Which of the crystals of space group I-42m reaches a wanted formation energy

The question is which of 16 crystals of space group I-42m reaches a formation energy of −0.6817 eV/atom, within 0.1000 eV/atom. I compute the candidates one by one with PBEsol in GPAW.

From earlier calculations, I already have the volume per atom for every candidate:

```
candidate   volume per atom (Å³)
AlCd2AgTe4                  31.8
GaCd2AuS4                   22.8
SiGe2C5                      9.8
Hf3SnO8                     11.1
Ga2CdGeAs4                  24.0
KYSn2O6                     12.7
Ga2CdSiAs4                  23.4
ZrHf2TiO8                   10.8
LiGa2AgS4                   20.5
Li2CoSnS4                   20.4
BaRu2PbO6                   12.4
In4As3P                     27.3
ZrHf2TiSe8                  22.9
ZnCu2PbSe4                  23.4
TlAg2PS4                    21.7
Ga2CdSnAs4                  25.4
```

Earlier results for crystals of space group I-42m show that those with a larger volume per atom mostly have a higher formation energy. I used this to choose among the candidates.

For In4As3P, the first candidate, I get −0.2074 eV/atom. Since the value is above the target, I choose Ga2CdGeAs4, whose volume per atom is smaller at 24.0 Å³. Its result is −0.1758 eV/atom. Contrary to the rule of thumb, Ga2CdGeAs4 took the value further from the target. The volume per atom clearly does not decide everything, and I go on. To bring the value down, I pick LiGa2AgS4, with a smaller volume per atom (20.5 Å³), and get −0.7595 eV/atom. With this result, the search is complete. This is the crystal I was after.